Which of the 13 films that contain antimony has a minimum direct gap of 1.53 eV, within 0.05 eV? We calculate the minimum direct gap of one candidate after another with PBE in the unnamed plane-wave code. Each candidate has already had its mean nearest-neighbour distance calculated, and these earlier results are summarised below.

```
candidate            crystal structure                     film  mean nearest-neighbour distance (Å)
AlGaIn2Sb4(010)                     Cm                    9.1 Å                                2.731
Al4Ga6Sb5As5(11-20)                  –   9 Å, As at the surface                                2.555
GaInSbAs(11-20)                    R3m                    4.4 Å                                2.560
BaSb2O6(11-20)                   P-31m                    8.1 Å                                2.038
Al2Ga3Sb5(11-20)                   R3m                    4.4 Å                                2.641
Ga2SbP(11-20)                      R3m                    4.1 Å                                2.405
In3SbAs2(110)                        –  13 Å, Sb at the surface                                2.681
Bi2Sb2Te5Se(010)                    Cm                    4.3 Å                                2.771
Ga3InSb4(11-20)                    R3m                    6.7 Å                                2.707
AlIn4Sb3As2(11-20)                 R3m                    6.8 Å                                2.698
GaAlSb2(11-20)                     R3m                   13.2 Å                                2.680
Ga2InSbAs2(11-20)                 P3m1                    4.3 Å                                2.510
GaIn2Sb2As(010)                     Cm                    4.5 Å                                2.592
```

For films that contain antimony, earlier results indicate that the mean nearest-neighbour distance and the minimum direct gap mostly move in opposite directions, with a larger mean nearest-neighbour distance going with a smaller minimum direct gap. We let this guide the search.

Beginning with AlIn4Sb3As2(11-20), we find a minimum direct gap of 0.58 eV. Since the result is below the target, we turn to a crystal with a smaller mean nearest-neighbour distance, namely Ga2SbP(11-20) (2.405 Å). It gives 1.62 eV. A linear estimate based on the last two results gives a mean nearest-neighbour distance of about 2.430 Å, and Ga2InSbAs2(11-20), with 2.510 Å, is closest among the remaining candidates. Its result is 1.53 eV. We have therefore found the crystal in question and can stop here.